### Locating a desired density among crystals that contain sulfur

Here the aim was a density of 3.4 g/cm³, within 0.1 g/cm³, among 12 crystals that contain sulfur. Each candidate was calculated in turn at the HSE06+D3 level in VASP.

The table below lists the known mean atomic mass of each candidate.

```
candidate    structure  mean atomic mass (u)
Pt3SnS8          P-3m1                 80.04
BiSb3S8             Cm                 69.23
AlGePS            P3m1                 40.66
Bi3SbS8             Cm                 83.77
Mg2In2Te2S3      P-3m1                 69.96
AlSiPS            P3m1                 29.53
HgS             P3_221                116.33
In4Sb4Se3S          Cm                101.27
Al2Bi2Te3S3         Pm                 95.09
ZrHf4S10          C2/m                 75.05
Hf2TiSe4S2        C2/m                 87.21
HfTiS6              Pm                 52.34
```

In earlier results for crystals that contain sulfur, those with a higher mean atomic mass were mostly found to have a higher density, and the candidates were selected accordingly. The first candidate, Al2Bi2Te3S3, gives a density of 5.9 g/cm³. Next, HfTiS6 was chosen for its lower mean atomic mass of 52.34 u, since the previous value was too high. It yields 4.4 g/cm³. With the value above the target, we turned to AlGePS, whose mean atomic mass is lower at 40.66 u, giving 3.0 g/cm³. With the results in hand and the search rule applied, the wanted crystal is expected to have a mean atomic mass between 40.66 u and 52.34 u. Among the candidates not yet tried, none lies in that range, and the search therefore ends here. The closest value was found for AlGePS, namely 3.0 g/cm³.